The target is a density of states near the Fermi level of 0.222 states/eV per atom ± 0.004 states/eV per atom for Hf2TeSe2S (P3m1). The required biaxial strain in the (0001) plane is found from PBE+D3(BJ) runs in VASP. The accessible settings are restricted to -2.4, -1.2, 0, +1.2 and +2.4 %.

A first calculation at 0 % yields 0.197 states/eV per atom. Too low, but the trend is not yet known. A second run at +2.4 % yields 0.156 states/eV per atom. From a straight line through the last two points, the target lies near −1.5 %. The run at −1.2 %, closest to it, yields 0.221 states/eV per atom. This is within tolerance, and the search ends.

Below, each run is listed in the order in which it was made.

```
strain (%)  DOS within 0.2 eV of the Fermi level (states/eV per atom)
0                                                               0.197
2.4                                                             0.156
−1.2                                                            0.221
```